### Target density among crystals that contain nitrogen

This page records a search among 15 crystals that contain nitrogen for a density of 7.05 g/cm³, with a tolerance of 0.20 g/cm³. Each candidate is calculated in turn with PBEsol in VASP 6.6.1.

The table below gives the mean atomic mass of each candidate, which is already known.

<table>
<tr><th>candidate</th><th>structure</th><th>mean atomic mass (u)</th></tr>
<tr><td>TiAl3N4</td><td>Pm-3m</td><td>23.11</td></tr>
<tr><td>Al5Ga3As4N4</td><td>Cm</td><td>43.74</td></tr>
<tr><td>TiVMo2N4</td><td>P-6m2</td><td>43.34</td></tr>
<tr><td>GaBAsN</td><td>P3m1</td><td>42.37</td></tr>
<tr><td>Li2TaNb3In2N8</td><td>C222</td><td>50.95</td></tr>
<tr><td>Sc6Al3Ga2InN12</td><td>P-1</td><td>32.21</td></tr>
<tr><td>ScGa5N6</td><td>R3</td><td>39.80</td></tr>
<tr><td>AlInSb4N6</td><td>P3m1</td><td>59.41</td></tr>
<tr><td>LiTaNbInN4</td><td>I-4m2</td><td>56.46</td></tr>
<tr><td>GaAl3N4</td><td>Pmn2_1</td><td>25.84</td></tr>
<tr><td>Mg2SiSnN4</td><td>I-42m</td><td>31.43</td></tr>
<tr><td>YInN2</td><td>C2/m</td><td>57.94</td></tr>
<tr><td>ZnSnN2</td><td>P-6m2</td><td>53.03</td></tr>
<tr><td>YSc2In2N5</td><td>Immm</td><td>47.85</td></tr>
<tr><td>HfTi3TaN5</td><td>R3m</td><td>57.31</td></tr>
</table>

Earlier results for crystals that contain nitrogen show that those with a higher mean atomic mass mostly have a higher density, which guides the choice.

A first calculation, for TiAl3N4, yields a density of 4.43 g/cm³.

The result is too low. Choosing a higher mean atomic mass, we take GaBAsN, whose mean atomic mass is 42.37 u, and get 5.54 g/cm³.

This is below the target, so we move to a crystal with a higher mean atomic mass, namely ZnSnN2 (53.03 u), which gives 6.88 g/cm³.

That matches the target of 7.05 g/cm³, and the search stops after three runs.